### Locating a given shear modulus among crystals of space group C2/m

The question considered is which of 12 crystals of space group C2/m reaches a shear modulus of 70.4 GPa, with a tolerance of 3.0 GPa. The shear modulus is computed candidate by candidate, with PET-OMat-S in UPET.

The volume per atom of each candidate is known from earlier calculations and is listed below.

```
candidate   volume per atom (Å³)
Hf4ZnAu                     20.2
Ta8Nb2C5                    14.0
W3Mo5N8                     10.1
Al2NiCu3O6                  10.5
Fe4Ni                       11.6
Sc7GaN8                     11.3
NbAs2                       18.6
VZn2AsO7                    12.5
Zr4CoIr7                    16.6
Co6Pd                       11.6
Ta2Nb3N5                    11.0
Al2PtRh                     14.7
```

For crystals of space group C2/m, earlier results indicate that volume per atom and shear modulus mostly move in opposite directions. Candidates with a larger volume per atom are therefore expected to have a lower shear modulus.

The first calculation, for Ta2Nb3N5, yields 89.0 GPa. As the result exceeds the target, the next candidate should have a larger volume per atom. VZn2AsO7, with 12.5 Å³, yields 30.4 GPa. This result is too low. A crystal with a smaller volume per atom is therefore next. This is Sc7GaN8, with a volume per atom of 11.3 Å³. It gives 133.4 GPa. The value is above the target. Next comes a crystal with a larger volume per atom: Fe4Ni, at 11.6 Å³. Its result is 69.6 GPa. This value lies within the tolerance, which identifies the crystal sought. The search stops after four runs.